# Target density of states near the Fermi level within a set of films with (11-20) faces that contain scandium

This report tracks a search among 14 films with (11-20) faces that contain scandium for a density of states near the Fermi level of 3.09 states/eV per atom within 0.07 states/eV per atom, using PBEsol in Quantum ESPRESSO, one candidate per run. Earlier calculations have already provided the mean nearest-neighbour distance of every candidate:

\begin{tabular}{lrrr}
\hline
candidate & crystal structure & film & mean nearest-neighbour distance (Å) \\
\hline
YSc2(11-20) & R-3m & 8.4 Å & 3.141 \\
Sc2In(11-20) & P6\_3/mmc & 10.0 Å & 2.963 \\
ScNb2N3(11-20) & – & 9 Å, Sc at the surface & 2.141 \\
Sc4CdPb(11-20) & P-6m2 & 10.0 Å & 2.954 \\
ScTaN2(11-20) & P6\_3/mmc & 4.6 Å & 2.021 \\
Sc5Hf2B14(11-20) & – & 11 Å, Hf at the surface & 2.000 \\
Sc5Al2B14(11-20) & – & 11 Å, Al at the surface & 1.979 \\
Sc2CuGeN4(11-20) & P-6m2 & 8.5 Å & 1.916 \\
YSc(11-20) & WC type & 3.4 Å & 3.213 \\
ScNbC2(11-20) & R-3m & 9.5 Å & 2.123 \\
ScB2(11-20) & – & 11 Å, Sc at the surface & 1.978 \\
ScBC(11-20) & P6\_3/mmc & 7.3 Å & 1.886 \\
Sc2V(11-20) & P-6m2 & 7.0 Å & 2.761 \\
Sc5Zr2B14(11-20) & – & 11 Å, Zr at the surface & 1.996 \\
\hline
\end{tabular}

Earlier results for films with (11-20) faces that contain scandium show that those with a larger mean nearest-neighbour distance mostly have a higher density of states near the Fermi level. This guides the choice. We start with Sc5Al2B14(11-20). Its density of states near the Fermi level comes out as 0.26 states/eV per atom. Since the value is too low, we pick YSc(11-20), whose mean nearest-neighbour distance is larger at 3.213 Å. The result is 3.13 states/eV per atom. With the target, 3.09 states/eV per atom, met, this is the crystal sought. The search ends after two runs.